Search over pressure for a target lattice parameter a in Hf3Ti4N7 (R-3m)

For Hf3Ti4N7 (R-3m), the pressure was sought at which the lattice parameter a equals 3.01 Å to within 0.01 Å, using UPET with PET-OMAD-S. Only the settings 0, 4, 8 and 16 GPa can be used for the runs.

An initial calculation at 4 GPa resulted in 3.05 Å.
As the result is too high and pressure usually shortens the lattice parameters, the search was moved accordingly. With 8 GPa, 3.04 Å was obtained.
Joining the last two results by a straight line puts the target at roughly 20.0 GPa. At 16 GPa, the nearest available setting, the result was 3.01 Å.
This is within the tolerance of the target, and the search was ended after three runs.

For reference, the runs described above are tabulated below in order of execution.

| pressure (GPa) | a (Å) |
|---|---|
| 4 | 3.05 |
| 8 | 3.04 |
| 16 | 3.01 |